## Searching crystals that contain scandium for the desired formation energy

The aim here is to find which of 12 crystals that contain scandium has a formation energy of -3.14 eV/atom within 0.10 eV/atom, calculating the formation energy with PBE in VASP for one candidate at a time. Known from earlier work, the mean nearest-neighbour distance of each candidate appears in the table below.

| candidate | mean nearest-neighbour distance (Å) |
|---|---|
| ScCuSi (P-62m) | 2.57 |
| CaSc2Sn2 (P4mm) | 2.93 |
| Ca2ScTaO6 (Pmm2) | 2.03 |
| Sc2In3N5 (R-3m) | 2.30 |
| NaSc2AgTe3Se (P4/mmm) | 2.95 |
| Cs2ScAuI6 (P4/mmm) | 3.12 |
| Sc2Al3InN6 (Amm2) | 2.06 |
| SrLaScO4 (I4mm) | 2.16 |
| Sc2TaNbO8 (P1) | 2.00 |
| Sc4AlInIr2 (Pmmm) | 2.86 |
| ScMnIn2Ni4 (R-3m) | 2.62 |
| ScAlO3 (cubic perovskite) | 1.97 |

Since earlier results for crystals that contain scandium mostly pair a larger mean nearest-neighbour distance with a higher formation energy, candidates were chosen with this in mind.

For Sc4AlInIr2, the first candidate, the calculated formation energy is -0.72 eV/atom. Since the result lies above the target, the next candidate has a smaller mean nearest-neighbour distance. It is Sc2TaNbO8, at 2.00 Å, and it gives -3.07 eV/atom. The value is close enough to -3.14 eV/atom to identify this crystal as the one sought, after two runs.